### Adjusting the biaxial strain in the (11-20) plane to reach a target density in La2I3Br3 (P-6)

The task was to determine the biaxial strain in the (11-20) plane that brings the density of La2I3Br3 (P-6) to 5.63 g/cm³ within 0.01 g/cm³. I used PBEsol in VASP 6.6.1 for this. Only the settings -3, -2, -1 and 0 % can be run, and no values in between.

I began at 0 %, which gave 5.53 g/cm³. It is known that stretching a crystal usually lowers its density. As the value was too low, the next run used −1 %, and the result was 5.59 g/cm³. The last two runs, joined by a straight line, suggest about −1.7 %. At −2 %, the nearest setting available, the result was 5.63 g/cm³. With this result the target is met within the tolerance, after three runs.